The uniaxial stress of MoN (P6_3mc) is to be brought to -5.028 GPa, within 0.500 GPa, by varying the strain along [0001] under uniaxial stress. Each run is a PET-OMAD-S calculation in UPET. Only the settings -1, -0.5, +0.5 and +1 % are available for runs.

The first run, at -0.5 %, gives -2.273 GPa.

-1 % is chosen next, because the value is too high and more stretching needs more tensile stress. It gives -4.858 GPa. The target -5.028 GPa is met within the tolerance, and the search ends.